**Search over share of Mo replaced by Ta for a set mean nearest-neighbour distance in Mo (bcc)**

At what share of Mo replaced by Ta does the mean nearest-neighbour distance of Mo (bcc) reach 2.835 Å, within 0.008 Å? Calculations with EAM in LAMMPS answer this. Runs are available only at 0, 25, 50, 75 and 100 %.

First run: 2.728 Å at 0 %.

An extreme setting was tried first. The value it gave was too low. Only one direction is left open. With 25 %, the value is 2.755 Å.

The next setting comes from a straight line through the last two runs, which gives about 99 %. The nearest available choice is 100 %. The run there gives 2.860 Å.

The last two points, joined by a straight line, meet the target at about 82 %. The closest setting on offer is 75 %. There the value is 2.821 Å.

The results for 75 % and 100 % lie on either side of 2.835 Å. These two settings are neighbours, so nothing lies between them. Neither is close enough. 75 % comes closest, with 2.821 Å. Interpolating in a straight line gives about 84 %.

The table below lists every run in chronological order.

```json
[
  {"share replaced (%)": 0, "mean nearest-neighbour distance (Å)": 2.728},
  {"share replaced (%)": 25, "mean nearest-neighbour distance (Å)": 2.755},
  {"share replaced (%)": 100, "mean nearest-neighbour distance (Å)": 2.860},
  {"share replaced (%)": 75, "mean nearest-neighbour distance (Å)": 2.821}
]
```